I look among 10 sheets that contain selenium for one with a density of states near the Fermi level of 0.46 states/eV per atom, within 0.02 states/eV per atom. Each candidate is calculated separately with LDA in the unnamed code. From earlier calculations I already know the mean nearest-neighbour distance of every candidate:

| candidate | mean nearest-neighbour distance (Å) |
|---|---|
| TaSeS | 2.4823 |
| Ta3MoSe8 | 2.5160 |
| TiTa3Se8 | 2.5229 |
| Bi3Se4 | 2.8690 |
| PtSeS | 2.4318 |
| Ta3NbSe8 | 2.5326 |
| Ta3VSe8 | 2.5063 |
| VSe2 | 2.4364 |
| ZrSnSe4 | 2.6634 |
| Ta3CrSe8 | 2.4943 |

In earlier results for sheets that contain selenium, the mean nearest-neighbour distance and the density of states near the Fermi level mostly move in opposite directions: a larger mean nearest-neighbour distance usually means a lower density of states near the Fermi level. I let this guide the search.

I start with ZrSnSe4. The calculation gives 0.20 states/eV per atom.

I need a higher value, so I go to a crystal with a smaller mean nearest-neighbour distance. For TiTa3Se8, with 2.5229 Å, I get 0.43 states/eV per atom.

The last two results, joined by a straight line, point to a mean nearest-neighbour distance of about 2.5046 Å. I pick Ta3VSe8, the nearest remaining candidate with 2.5063 Å, which gives 0.45 states/eV per atom.

It matches the target of 0.46 states/eV per atom within the tolerance, so this is the crystal I was looking for.